### The transverse speed of sound of crystals that contain molybdenum: a screening study

This search looks among 12 crystals that contain molybdenum for a transverse speed of sound of 2.788 km/s within 0.100 km/s. Candidates are taken one by one, and each is calculated with PET-OMat-S in UPET 0.3.1.

Each candidate is listed with its mean atomic mass, which is known beforehand.

| candidate | mean atomic mass (u) |
|---|---|
| ZrCr2MoN4 (P3m1) | 43.4 |
| NiCu2Ru3Mo2 (C222) | 85.1 |
| W4Mo3 (Fmmm) | 146.2 |
| Ca2NiMoO6 (Fm-3m) | 33.1 |
| AgMo3 (Cu3Au type) | 98.9 |
| VMoN2 (P-6m2) | 43.7 |
| NbMo (P4/mmm) | 94.4 |
| TaVMoC2 (R3m) | 70.4 |
| W5Mo3 (R32) | 150.9 |
| WMo8 (I4/mmm) | 105.7 |
| Nb5Mo3 (R32) | 94.0 |
| Ti2NbMoC4 (R3m) | 41.6 |

Earlier results for crystals that contain molybdenum show that those with a higher mean atomic mass mostly have a lower transverse speed of sound, and we use this to guide the choice.

The search begins with Ca2NiMoO6, for which the transverse speed of sound is 3.768 km/s.

Since the result is above the target, the next candidate should have a higher mean atomic mass. We choose TaVMoC2 (70.4 u), which gives 3.558 km/s.

The value is too high. WMo8, whose mean atomic mass is higher at 105.7 u, comes next and gives 3.217 km/s.

From a straight line through the two most recent results, the target corresponds to a mean atomic mass of about 150.1 u. The closest remaining crystal is W5Mo3 (150.9 u), with a result of 2.745 km/s.

This matches the target of 2.788 km/s within the tolerance, so this crystal is the one we were looking for, found after four runs.